My question here is which of 10 crystals that contain oxygen reaches a mean nearest-neighbour distance of 2.19 Å, with a tolerance of 0.02 Å. I answered it by calculating candidates one after another with PBE in VASP 6.6.1.

I list here the mean atomic mass of the candidates, a quantity already available for all of them.

```
candidate            mean atomic mass (u)
Li2MgSb2O7 (I4/mmm)                  32.8
SiS2O6 (P2_1/c)                      20.9
GdAlO3 (R-3c)                        46.4
RbLiTa2O6 (R3m)                      55.0
HfPbO2F2 (R3m)                       75.9
Ba2SO (P3m1)                         80.7
Si2As2O (Cmc2_1)                     44.4
Ca2LiInO4 (P4/mmm)                   33.2
HfTi2O6 (C2)                         41.1
GeO2 (C222_1)                        34.9
```

For crystals that contain oxygen, previous results indicate that the mean nearest-neighbour distance is mostly larger when the mean atomic mass is higher. This tells me which candidate to take next.

A first calculation, for SiS2O6, gives 1.59 Å. The result is below the target. Moving to a higher mean atomic mass, I took RbLiTa2O6, at 55.0 u, which gives 2.03 Å. As the value is too low, I went on to HfPbO2F2, whose mean atomic mass of 75.9 u is higher. The calculation gives 2.18 Å. This is the crystal I was looking for, so the search ends here, after three runs.